A search of crystals of four elements for a specified Debye temperature

Among 16 crystals of four elements, one is sought whose Debye temperature equals 238.41 K within 10.00 K. The candidates are calculated one after the other with PET-OMat-S+D3(BJ) in UPET 0.3.1. For each candidate, the mean nearest-neighbour distance has already been calculated. The values are as follows.

| candidate | structure | mean nearest-neighbour distance (Å) |
|---|---|---|
| Al4SbAsP2 | Pm | 2.412 |
| Mg3Zn3Te2Se4 | Cm | 2.519 |
| YAl2InN4 | P2/m | 2.136 |
| Cd5TeSeS3 | Imm2 | 2.598 |
| Mg3Zn5Te2Se6 | P1 | 2.501 |
| GaInBP3 | P3m1 | 2.192 |
| MgZn2Te2Se | I-4m2 | 2.586 |
| Ga4In2Sb3As3 | P3m1 | 2.549 |
| Ti2TaVO8 | Cm | 1.882 |
| Al3Ga3As5P | P3m1 | 2.431 |
| CsRbPb2Cl6 | Pmn2_1 | 2.955 |
| Ag2BiSbS4 | C2/m | 2.742 |
| ZrTiCo2Bi2 | P-4m2 | 2.617 |
| Ga3BSbAs3 | Cm | 2.309 |
| Al5Ga3Sb3As5 | Cm | 2.502 |
| MgCd5SeS5 | Cm | 2.516 |

Among crystals of four elements, the Debye temperature has in earlier results mostly fallen as the mean nearest-neighbour distance rises, and the search is guided accordingly.

The first candidate is Mg3Zn3Te2Se4, whose Debye temperature comes out as 223.83 K. As the value falls short of the target, the next candidate should have a smaller mean nearest-neighbour distance. This is Mg3Zn5Te2Se6, at 2.501 Å, which gives 232.30 K. This crystal is therefore the one sought, and the search ends.